At which strain along [100] under uniaxial stress does the volume per atom of Ru2Br3Cl3 (Amm2) reach 24.244 Å³, within 0.020 Å³? Calculations with rev-vdW-DF2 in VASP answer this question. Runs are restricted to 0, +1, +2 and +3 %, and no intermediate settings can be computed.

With the first setting, 0 %, the value is 24.118 Å³.

Because stretching a crystal usually gives it more volume, a value that is too low calls for a move toward +1 %. The run there gives 24.255 Å³.

This lies within the tolerance, and the search ends here.